Search among crystals of space group Cm for a target formation energy

Among 11 crystals of space group Cm, a formation energy of -0.53 eV/atom, within 0.02 eV/atom, is sought. Each candidate is calculated in turn with PET-MAD-S 1.6+D3(BJ) in UPET 0.3.1. The volume per atom of each candidate, known from earlier calculations, is listed below.

```
candidate     volume per atom (Å³)
In6SbAsP4                   27.117
PtSn3Se2S6                  22.543
YGa4InN6                    12.785
Al2In2AsN3                  15.160
Ga3Se2S                     23.381
Bi2Sb2Te3S3                 29.547
GeSn2Se4S2                  23.851
BiSb2AsTe5Se                31.329
BiSb3Te4Se2                 31.416
W4Te3Se5                    22.605
ScB7N8                       9.370
```

Among crystals of space group Cm, those with a larger volume per atom have mostly had a higher formation energy in earlier results, and the search uses this.

1. W4Te3Se5 is calculated first and gives -0.40 eV/atom.
2. The value lies above the target, so PtSn3Se2S6 is chosen for its smaller volume per atom, 22.543 Å³. It yields -0.54 eV/atom.

That is close enough to the target, and this crystal is the one looked for.